# How the thickness of a film with (100) faces can be chosen to give CrP2 (C2/m) a required work function

Here the aim is to adjust the thickness of a film with (100) faces until the work function of CrP2 (C2/m) comes within 0.005 eV of 4.756 eV. Each run is a calculation with r2SCAN+rVV10 in VASP. These calculations start from crystal structures that had been relaxed with r2SCAN. In the present case, a calculation can be run at 3.5, 7.1, 10.6 and 14.1 Å only.

A first calculation is made at 14.1 Å. The result is 4.700 eV. With the first run at an end of the range and its result too low, the remaining candidates lie on one side. 10.6 Å is run next and gives 4.726 eV. We moved the right way, but not far enough. The next run is therefore at 7.1 Å, further on, and gives 4.756 eV. This is within the tolerance of the target, so the search ends here after three runs.